Targeting a prescribed mean nearest-neighbour distance of TiWC (P3m1) via the pressure

For TiWC (P3m1), the pressure required for a mean nearest-neighbour distance of 2.101 Å within 0.001 Å is located by successive PBE runs in GPAW. Calculations are available only at the following settings: 0, 2.5, 5 and 10 GPa.

The search starts at 0 GPa, giving 2.122 Å.

The result so far is too high. Given that pressure usually brings the atoms closer together, 2.5 GPa is chosen next and yields 2.116 Å.

A linear fit to the two most recent results places the target near 8.8 GPa. At 10 GPa, the nearest setting available, the result is 2.101 Å.

The target of 2.101 Å is thus reached within tolerance after three runs.

The table below lists every run in the sequence in which it was carried out.

| pressure (GPa) | mean nearest-neighbour distance (Å) |
|---|---|
| 0 | 2.122 |
| 2.5 | 2.116 |
| 10 | 2.101 |